The question is which of 10 films that contain antimony has an ionisation energy of 5.03 eV to within 0.06 eV. The ionisation energy is obtained candidate by candidate from WC calculations in SIESTA. The following table gives the mean nearest-neighbour distance of every candidate, as found in earlier calculations.

| candidate | crystal structure | film | mean nearest-neighbour distance (Å) |
|---|---|---|---|
| Sn2SbCl(11-20) | R-3m | 9.0 Å | 2.863 |
| CdSb(001) | Pbca | 4.3 Å | 2.753 |
| AlInSbN3(100) | – | 10 Å, Sb at the surface | 1.984 |
| AlInSbN(11-20) | P3m1 | 3.9 Å | 2.084 |
| LuScBiSb(11-20) | R3m | 4.3 Å | 2.849 |
| MgGeSb2(11-20) | P3m1 | 4.4 Å | 2.626 |
| In2SbAs(11-20) | R3m | 4.5 Å | 2.672 |
| Sn2Sb2Se5(010) | Cm | 5.9 Å | 2.674 |
| NaZnSb(100) | P4/nmm | 8.8 Å | 2.817 |
| SrCuSb(11-20) | P6_3/mmc | 8.9 Å | 2.755 |

To decide which candidate to try, we rely on earlier results for films that contain antimony, in which those with a larger mean nearest-neighbour distance mostly have a lower ionisation energy.

The search starts with NaZnSb(100), for which the result is 3.23 eV. Since the result is below the target, we turn to a crystal with a smaller mean nearest-neighbour distance, namely AlInSbN(11-20) (2.084 Å). It gives 4.99 eV. This is the crystal we were looking for, so the search ends here after two runs.